Which of 17 point defects in crystals that contain indium has a substitution energy of 6.005 eV, within 0.090 eV? The search answers this by calculating one candidate at a time with LDA in CP2K 2026.2.

Earlier calculations give the distance to the site's neighbours for every candidate. They are listed below.

| candidate | crystal structure | defect | mean distance to neighbours (Å) |
|---|---|---|---|
| Ga2InSb2As | P3m1 | Se-doped, cell of 24 atoms | 2.678 |
| Al3InO6 | R3 | Ge-doped, cell of 40 atoms | 1.900 |
| InAs | rock salt | Ge-doped, cell of 32 atoms | 2.851 |
| GaInSbP | P3m1 | Pb-doped, cell of 36 atoms | 2.718 |
| In2BiSb | – | Ge-doped, sheet, cell of 24 atoms | 2.861 |
| AlIn2Sb2As | P3m1 | Mg-doped, +2% biaxial strain in the (0001) plane, cell of 24 atoms | 2.732 |
| Al2InAs3 | C222 | Ge-doped, cell of 24 atoms | 2.480 |
| In4Te3 | R-3m | Pb-doped, cell of 28 atoms | 3.145 |
| InSbTe2S | R3m | Se-doped, cell of 35 atoms | 2.764 |
| GaIn2SbAs2 | P3m1 | Ge-doped, cell of 24 atoms | 2.506 |
| In2SbAs | P-4m2 | Al-doped, cell of 32 atoms | 2.566 |
| GaIn3Se2S2 | P3m1 | Te-doped, cell of 32 atoms | 2.753 |
| In3SbAsP | Pm | Si-doped, cell of 24 atoms | 2.535 |
| GaInSb2 | P3m1 | Cd-doped, cell of 36 atoms | 2.731 |
| GaIn5As5P | P3m1 | Ge-doped, cell of 36 atoms | 2.560 |
| Al5InSb6 | Pm | Se-doped, cell of 24 atoms | 2.600 |
| Al5InN6 | Cm | Ga-doped, cell of 24 atoms | 1.967 |

The choice of candidates is guided by earlier results. For point defects in crystals that contain indium, those with a larger distance to the site's neighbours mostly have a lower substitution energy.

The first run is for Ge-doped In2BiSb. It gives 0.792 eV. The target is higher than this. A smaller distance to the site's neighbours is needed. Ge-doped Al3InO6, with 1.900 Å, yields 5.945 eV. Ge-doped Al3InO6 gives 5.945 eV, close enough to 6.005 eV. No further candidate is needed.